### Finding the biaxial strain in the (001) plane that gives BiVO4 (I4_1/amd) a chosen strain normal to the plane

At which biaxial strain in the (001) plane does the strain normal to the plane of BiVO4 (I4_1/amd) come to -1.029 %, within 0.100 %? We answer this with MACE-MPA-0 calculations in MACE. Only the following settings can be computed: -2.4, -1.2, +1.2 and +2.4 %.

First run: at -2.4 %, the value is 1.732 %.

The value so far is too high. We know that a crystal that is stretched in a plane usually gets thinner across it. The next setting is therefore -1.2 %. It gives 0.804 %.

A straight line through the last two runs reaches the target at about +1.2 %. The nearest available setting is +1.2 %. It gives -0.708 %.

The value moved toward the target but fell short of it. We go further, to +2.4 %. The result is -1.339 %.

The target -1.029 % lies between the results for +1.2 % and +2.4 %. No setting exists between these two. Neither result is within the tolerance. The best available is +2.4 %, giving -1.339 %. A line through both results meets the target at roughly +1.8 %.